Among 13 ruthenium-doped crystals, a crystal with a substitution energy of 2.9 eV within 0.3 eV is sought. The candidates are calculated one after another with r2SCAN in the unnamed plane-wave code. For each candidate, the distance to the site's neighbours obtained in earlier calculations is given in the table below.

```
candidate	crystal structure	defect	mean distance to neighbours (Å)
ZnTe	zinc blende	Ru-doped, cell of 32 atoms	2.62
ZrV2	cubic Laves	Ru-doped, cell of 24 atoms	2.54
WMoO4	–	Ru-doped, sheet, cell of 36 atoms	2.19
YTaO4	P2/c	Ru-doped, cell of 24 atoms	1.98
Ta2O5	Cmmm	Ru-doped, cell of 28 atoms	1.94
GaN	zinc blende	Ru-doped, cell of 32 atoms	2.02
TaCo2	cubic Laves	Ru-doped, cell of 24 atoms	2.46
Cu2ZnSnS4	I-42m	Ru-doped, cell of 40 atoms	2.26
FeCo3	P4/mmm	Ru-doped, cell of 32 atoms	2.53
TaNbC2	P-6m2	Ru-doped, cell of 36 atoms	2.18
AlGa2InAs4	R3m	Ru-doped, cell of 48 atoms	2.39
MgTa2O6	P4_2/mnm	Ru-doped, cell of 36 atoms	1.96
KNbO3	Amm2	Ru-doped, cell of 40 atoms	1.98
```

Among ruthenium-doped crystals, a larger distance to the site's neighbours has been found in earlier results to go mostly with a lower substitution energy, and the selection was guided accordingly.

The first candidate is Ru-doped YTaO4, for which a substitution energy of 7.9 eV is obtained. The value is too high, and Ru-doped AlGa2InAs4, having a larger distance to the site's neighbours of 2.39 Å, is therefore examined. It gives 2.3 eV. The value is too low, and Ru-doped Cu2ZnSnS4, having a smaller distance to the site's neighbours of 2.26 Å, is therefore examined. It gives 2.8 eV. The target of 2.9 eV is reached within the tolerance, and the search was completed after three runs with this crystal.